### Finding the biaxial strain in its plane that gives Si3C5 (single layer) the wanted mean nearest-neighbour distance

To find out at which biaxial strain in its plane the mean nearest-neighbour distance of Si3C5 (single layer) equals 1.598 Å within 0.001 Å, a series of PBE runs was made in VASP. Keep in mind that results exist only at -1.6, -0.8, 0, +0.8 and +1.6 %.

A first calculation at 0 % comes out at 1.592 Å. So far the result is too low. We know that stretching a crystal usually moves its atoms apart, so the search moves to +0.8 %. That run gives 1.598 Å. This is close enough to the target of 1.598 Å, and the search ends after two runs.